**Tuning the maximum zone-centre phonon frequency without LO shift of AlAs (wurtzite) by biaxial strain in the (10-10) plane**

For AlAs (wurtzite), the maximum zone-centre phonon frequency without LO shift should reach 378.67 cm⁻¹, give or take 2.00 cm⁻¹. The setting varied is the biaxial strain in the (10-10) plane, and each run uses GFN1-xTB in tblite. Runs are available only at the following settings: -3, -2, -1 and 0 %.

The first run, at 0 %, gives 342.98 cm⁻¹. Since the first value, taken at one end of the available settings, was too low, the remaining candidates all lie on a single side. Next comes -1 %, and it gives 353.51 cm⁻¹. Drawing a straight line through the last two results puts the target near -3.4 %. The closest setting on offer is -3 %, and it gives 377.52 cm⁻¹. This is close enough to 378.67 cm⁻¹, so no further runs are needed.